# Search over share of P replaced by Sb for a target shear modulus of InP (zinc blende)

Runs with PBEsol in VASP were carried out on InP (zinc blende) to find the share of P replaced by Sb that gives a shear modulus of 27.4 GPa, within 0.6 GPa. The choice of setting is confined to 0, 25, 50, 75 and 100 %, as runs cannot be performed anywhere else.

A first run was made at 100 %, giving 19.8 GPa. The first run used an extreme setting and gave too low a value. The search can therefore proceed in one direction only, and 50 % is selected next. The result is 24.0 GPa. The linear estimate based on the last two runs is about 10 %. Since 0 % is the nearest available setting, it was chosen, giving 32.0 GPa. According to a straight line through the last two points, the target lies at about 29 %. A run at the nearest setting, 25 %, yielded 27.1 GPa. This agrees with the target of 27.4 GPa within the tolerance. The search is therefore completed, after four runs.

All completed runs are given in the following table, listed in the order in which they were made.

| share replaced (%) | shear modulus (GPa) |
|---|---|
| 100 | 19.8 |
| 50 | 24.0 |
| 0 | 32.0 |
| 25 | 27.1 |